Among 10 films that contain lutetium, a crystal with an ionisation energy of 4.5 eV, within 0.1 eV, is sought. Each ionisation energy comes from an r2SCAN calculation in VASP 6.6.1, done one candidate after another. Earlier calculations give the band gap for each candidate, as listed below.

| candidate | crystal structure | film | band gap (eV) |
|---|---|---|---|
| La3LuO6(010) | Cm | 7.7 Å | 3.2 |
| NaLuS2(11-20) | R-3m | 5.8 Å | 2.2 |
| LuYO3(11-20) | P3m1 | 3.6 Å | 3.2 |
| LaLuO3(001) | P2_1/m | 13.3 Å | 3.2 |
| KLuS2(11-20) | R-3m | 6.0 Å | 2.3 |
| LuF3(11-20) | P-3m1 | 3.9 Å | 7.3 |
| LuScAlN3(010) | Imm2 | 9.0 Å | 1.0 |
| LuOF(0001) | R-3m | 12.4 Å | 5.1 |
| LaLuY2O6(010) | Cm | 3.6 Å | 3.2 |
| LuAgSe2(001) | P2_12_12_1 | 6.7 Å | 2.7 |

Earlier results for films that contain lutetium show that those with a larger band gap mostly have a higher ionisation energy, and this guides the choice.

LuF3(11-20) is the first candidate. Its ionisation energy is 9.2 eV.

KLuS2(11-20) follows, as its band gap of 2.3 eV is smaller and the last result was too high. The result is 4.5 eV.

This is within the tolerance of the target, so this crystal is the one sought.